Screening crystals of space group C2/m for a target formation energy

Which of 11 crystals of space group C2/m has a formation energy of -2.9293 eV/atom, within 0.0900 eV/atom? To answer this, the formation energy of one candidate after another is calculated with PBEsol in VASP.

The table below gives the mean nearest-neighbour distance of each candidate, taken from earlier calculations.

| candidate | mean nearest-neighbour distance (Å) |
|---|---|
| TaNb2P3 | 2.508 |
| Zr8SiCN6 | 2.295 |
| SrAg2SnS4 | 2.661 |
| Ta2CdO6 | 1.920 |
| Rb6Br5Cl | 3.476 |
| HfTi | 2.933 |
| Li2FeSe3 | 2.463 |
| CaNb2O6 | 1.914 |
| WN | 2.069 |
| Mg5ZnO6 | 2.102 |
| WSn2O5 | 1.956 |

Earlier results for crystals of space group C2/m show that those with a larger mean nearest-neighbour distance mostly have a higher formation energy. This trend guides the choice of the next candidate.

The first calculation, for Ta2CdO6, yields a formation energy of -2.5255 eV/atom.

The result lies above the target, so the next choice is CaNb2O6, with a smaller mean nearest-neighbour distance of 1.914 Å. This gives -2.9673 eV/atom.

This crystal meets the requirement, and the search is complete after two runs.